## Tuning the volume per atom of Zr2TiMoSi8 (P2) by strain along [100] under uniaxial stress

The aim is to find the strain along [100] under uniaxial stress that brings the volume per atom of Zr2TiMoSi8 (P2) to 15.108 Å³, to within 0.010 Å³. Calculations use PET-OMat-S in UPET 0.3.1. Runs can only be done at -1, 0, +1 and +2 %.

We start at 0 % and obtain 15.191 Å³. The value so far is too high. Since stretching a crystal usually gives it more volume, the next run uses -1 %, which gives 15.114 Å³. The target of 15.108 Å³ is thus met within the tolerance after two runs.